## Crystals that contain germanium screened for a target band gap

The question addressed here is which of 15 crystals that contain germanium reaches a band gap of 6.851 eV, with a tolerance of 0.200 eV. It is answered by calculating the band gap with PBE0 in VASP, candidate by candidate. The structural parameters on which these values rest were obtained in an earlier relaxation with PBEsol. The values of the mean atomic mass, known beforehand for all candidates, are given in the table below.

| candidate | mean atomic mass (u) |
|---|---|
| GeSnO4 (I4_1md) | 42.6 |
| Si4GeSn (Pmma) | 50.6 |
| Ge6TeSe3S2 (P1) | 72.0 |
| GeS2 (P3_221) | 45.6 |
| Si3GeO8 (Cmmm) | 23.7 |
| Li2Al2SiGe (P-4m2) | 28.1 |
| Ge3PbO8 (Immm) | 46.1 |
| Ge2N2O (Cmc2_1) | 37.9 |
| TiGeO3 (cubic perovskite) | 33.7 |
| ZnAu2GeS4 (I-42m) | 82.5 |
| HfTi2GeO8 (Pm) | 39.6 |
| Ti4Ni4Si3Ge (P-43m) | 48.6 |
| Si5Ge2Sn (Cm) | 50.5 |
| HfSi2GeO8 (I-4m2) | 36.3 |
| Si2GeSnO8 (C2) | 31.3 |

The search is guided by earlier results for crystals that contain germanium: in these, a higher mean atomic mass is mostly accompanied by a smaller band gap. The search begins with GeSnO4, for which the calculated band gap is 3.595 eV. This lies below the target. With its lower mean atomic mass of 23.7 u, Si3GeO8 is calculated next and gives 6.754 eV. The deviation from the target is within the tolerance, which identifies this crystal as the one sought.